A search over the biaxial strain in the (001) plane for a target density of HfSnSe2S2 (Cm)

The question is this. At which biaxial strain in the (001) plane does the density of HfSnSe2S2 (Cm) reach 5.54 g/cm³, within 0.01 g/cm³? Calculations with optB88-vdW in CP2K 2026.2 will answer it. Calculations are available only at the following settings: 0, +0.8, +1.6 and +2.4 %.

The first run, at 0 %, gives 5.60 g/cm³. The current value is too high. We recall that stretching a crystal usually lowers its density. This points to +1.6 % as the next setting, and the calculation gives 5.47 g/cm³.

A straight line through the last two runs reaches the target at about +0.74 %. The nearest available setting is +0.8 %. It gives 5.54 g/cm³. The result is close enough to 5.54 g/cm³. The search is complete after three runs.

For reference, the runs are listed below in the order in which they were made.

```
strain (%)	density (g/cm³)
0	5.60
1.6	5.47
0.8	5.54
```